Which of 13 magnesium vacancies has a defect formation energy of 8.0 eV, within 0.3 eV? To find out, we calculate the defect formation energy of one candidate after another with PET-OMat-S in UPET 0.3.1. The table below gives the outward shift of the neighbours of the candidates, as obtained in earlier calculations.

| candidate | crystal structure | defect | mean outward shift of neighbours (Å) |
|---|---|---|---|
| BaMg2 | P6_3/mmc | Mg vacancy (12-fold site), cell of 35 atoms | 0.01 |
| MgCuBi | half-Heusler | Mg vacancy, cell of 23 atoms | 0.03 |
| Mg6ZnCdO8 | P4/mmm | Mg vacancy (site 1 of 3), cell of 31 atoms | 0.17 |
| MgCdTe2 | P3m1 | Mg vacancy, cell of 35 atoms | −0.17 |
| Mg4NbAlO8 | I-4 | Mg vacancy, cell of 27 atoms | 0.24 |
| MgZnSe2 | P3m1 | Mg vacancy (site 2 of 3), cell of 35 atoms | −0.14 |
| MgZn3Se2S2 | P3m1 | Mg vacancy, cell of 31 atoms | −0.13 |
| MgZnF4 | Cmmm | Mg vacancy, −2% biaxial strain in the (001) plane, cell of 23 atoms | 0.14 |
| Mg3B2O6 | Pnnm | Mg vacancy (site 1 of 2), cell of 43 atoms | 0.15 |
| Mg5Ge | R32 | Mg vacancy (next to 2 Ge and 10 Mg), cell of 23 atoms | −0.04 |
| Mg2CdHgTe4 | Pm | Mg vacancy (site 2 of 2), cell of 31 atoms | −0.19 |
| LaMgNi4 | F-43m | Mg vacancy, cell of 23 atoms | 0.02 |
| MgZnCdO3 | Cm | Mg vacancy, +1% biaxial strain in the (11-20) plane, cell of 23 atoms | 0.16 |

The choice of candidates is guided by earlier results for magnesium vacancies, in which a larger outward shift of the neighbours mostly came with a higher defect formation energy. The search begins with the Mg vacancy in Mg6ZnCdO8. Its calculated defect formation energy is 6.9 eV. Since the value is too low, the next candidate is the Mg vacancy in Mg4NbAlO8, with a larger outward shift of the neighbours of 0.24 Å. Its result is 7.8 eV. The search is complete after two runs, with this crystal as the result.